A target lattice parameter a of 5.62 Å for BaSc2SnO6 (R32), within 0.01 Å, is approached by varying the pressure, with each run computed using PET-OMat-S in UPET. Calculations were restricted to 0, 4, 8, 12 and 16 GPa.

The search is started at 0 GPa, where 5.75 Å is obtained. The current value was too high. Given that pressure usually shortens the lattice parameters, a run at 4 GPa was carried out, and 5.70 Å was found. From a straight line through the two most recent results, the target is expected at about 10.4 GPa. At 12 GPa, the nearest available setting, 5.62 Å is obtained. The target of 5.62 Å is thus met within the tolerance, and no further runs were required.